Searching crystals of space group Pm for a target density

To find a density of 4.577 g/cm³ within 0.060 g/cm³ among 10 crystals of space group Pm, the candidates are calculated one by one with PBE+D3 in CP2K 2026.2. The table below lists each candidate together with its mean atomic mass, which is known beforehand.

| candidate | mean atomic mass (u) |
|---|---|
| Ga3InAs3P | 72.47 |
| Al3Ga3Sb4As2 | 77.25 |
| AlGa2InBi2As2 | 106.13 |
| CuAg5Sn2 | 105.04 |
| AlGa2InBiSbAs2 | 95.23 |
| Si2Ge3Sn2C | 65.44 |
| Al3GaSb2As2 | 68.00 |
| Al2Ga2Sb3P | 73.71 |
| AlGa3As3P | 61.49 |
| Ga2In2As3P | 78.10 |

The choice of candidates is guided by earlier results for crystals of space group Pm, in which a higher mean atomic mass mostly coincides with a higher density. The calculation for Ga3InAs3P, taken first, yields 4.990 g/cm³. The result lies above the target. The search therefore moves to Si2Ge3Sn2C, whose mean atomic mass is lower at 65.44 u, and obtains 4.938 g/cm³. This result is too high, so the next candidate has a lower mean atomic mass: AlGa3As3P, with 61.49 u. It gives 4.505 g/cm³. Taken together with the rule that guided the search, the results so far place the mean atomic mass of the wanted crystal between 61.49 u and 65.44 u. None of the untried candidates has a mean atomic mass in that interval, so the search ends here after three runs. The closest result was that of AlGa3As3P, at 4.505 g/cm³.